## Selecting from crystals that contain strontium by maximum zone-centre phonon frequency without LO shift

Which of 14 crystals that contain strontium has a maximum zone-centre phonon frequency without LO shift of 266.0 cm⁻¹, within 20.0 cm⁻¹? We calculate the maximum zone-centre phonon frequency without LO shift for one candidate at a time, with MACE-MPA-0 in MACE. Each candidate comes with a known mean atomic mass, listed below.

```
candidate	structure	mean atomic mass (u)
SrCeO3	P3m1	55.15
SrTiSnPbO6	Pmmm	55.74
SrIn	CsCl type	101.22
BaSrZn2Ge2	P-6m2	83.50
Sr2RuSnO6	C2/m	49.10
SrCaZrMnO6	Pmmm	36.99
SrTiNiAs2	I-4m2	68.80
SrZrO3	cubic perovskite	45.37
Ba2SrSn3O9	P-3m1	57.49
Sr3SO2	P-3m1	54.49
Sr2TiRuO6	P4/mmm	42.02
SrTaO3	cubic perovskite	63.31
Ba2SrZr3O9	P4/mmm	52.00
SrCa2Cu3O6	Cmmm	37.87
```

For crystals that contain strontium, earlier results link the two properties: when the mean atomic mass is higher, the maximum zone-centre phonon frequency without LO shift is mostly lower. We choose candidates with this in mind.

Sr2TiRuO6 goes first. It gives 631.9 cm⁻¹. The result lies above the target. The next candidate needs a higher mean atomic mass. We take SrTiNiAs2 (68.80 u) and get 252.2 cm⁻¹. This crystal meets the target. No further calculation is needed.